Which thickness of a film with (11-20) faces gives Cd2PI (P3m1) a minimum direct gap of 2.57 eV, within 0.08 eV? Runs with PBEsol in GPAW are carried out until this is settled. The setup permits calculations at 4.3, 6.5, 8.7 and 10.9 Å, and no other values can be chosen.

The run at 8.7 Å serves as a starting point and gives 1.36 eV. Too low so far. To find out which way the value moves, we try 6.5 Å and obtain 1.56 eV. The last step went in the right direction but not far enough, so the next run is made further on, at 4.3 Å. It gives 2.59 eV. With this value the target of 2.57 eV is met within the tolerance, and the search is finished.

All of the runs discussed so far are collected in the following table, in the order of execution.

| thickness (Å) | minimum direct gap (eV) |
|---|---|
| 8.7 | 1.36 |
| 6.5 | 1.56 |
| 4.3 | 2.59 |